# Searching among crystals of four elements for a prescribed elastic constant C12

There are 13 crystals of four elements to choose from, and the aim is an elastic constant C12 of 108.52 GPa, within 3.00 GPa. Each candidate's elastic constant C12 is computed separately at the PET-OMat-S level in UPET.

Previous calculations provide the mean nearest-neighbour distance for all of the candidates. These values are given below.

| candidate | mean nearest-neighbour distance (Å) |
|---|---|
| Sr2CoWS6 (Fm-3m) | 2.55 |
| FeCoAgPb (F-43m) | 2.79 |
| Co3RuSi3Ge (R3) | 2.34 |
| Zn4CdSe3S2 (I-4m2) | 2.44 |
| Ti2MnPbO6 (R3) | 1.97 |
| Lu5Y2GaN8 (P4/mmm) | 2.32 |
| MnCr3AlGa (P4mm) | 2.45 |
| MnAl4HgSe8 (F-43m) | 2.57 |
| Na3SrYSe4 (P-43m) | 2.85 |
| Ti3Co3Si2Ge (P-6) | 2.43 |
| CsSnI2Cl (P4/mmm) | 3.23 |
| Co2NiCu4Pt (P4mm) | 2.52 |
| NaYInAg (P4mm) | 3.17 |

In earlier results for crystals of four elements, the mean nearest-neighbour distances and elastic constants C12 have mostly moved in opposite directions, a larger mean nearest-neighbour distance usually meaning a lower elastic constant C12. The selection follows this pattern. We begin with Co2NiCu4Pt, which gives 89.32 GPa. To raise the result, a candidate with a smaller mean nearest-neighbour distance is needed, and Co3RuSi3Ge (2.34 Å) is calculated next, giving 129.63 GPa. A linear estimate places the target at a mean nearest-neighbour distance of about 2.43 Å, and the remaining candidate nearest to it is Ti3Co3Si2Ge, whose mean nearest-neighbour distance is 2.43 Å. Its result is 106.81 GPa. This is the crystal that was looked for, and no further candidates need be examined.